We want the share of Zr replaced by Ti at which ZrTe (WC type) has a lattice parameter c of 3.8803 Å, within 0.0030 Å. To find it, runs are made with PBE in VASP 6.6.1. The choice of settings is limited to 0, 5.56, 12.5 and 25 %, and no further values can be calculated.

We begin at 0 %, which gives 3.8901 Å. With the first setting already at the limit of the range and its result too high, every remaining candidate lies on one side. Next in line is 5.56 %, with a result of 3.8797 Å. This is within the tolerance of the target, and the search is complete. If we interpolate between the runs, the value of exactly 3.8803 Å corresponds to about 5.24 %.